This memo describes a search for the share of In replaced by Y at which In2O3 (R-3c) has a band gap of 3.965 eV, with a tolerance of 0.100 eV. The calculations use mBJ in VASP. Structural relaxation was carried out in advance with HSE06, not with the method used for the values reported here. Calculations are available only at the following settings: 0, 25, 50, 75 and 100 %.

The starting point is 50 %. The result there is 4.586 eV. The result lies above the target. To establish the direction, a second run is carried out at 25 %, which yields 3.933 eV. The result is close enough to the target, and the search stops after two runs. If interpolated between the runs, exactly 3.965 eV would correspond to approximately 26.2 %.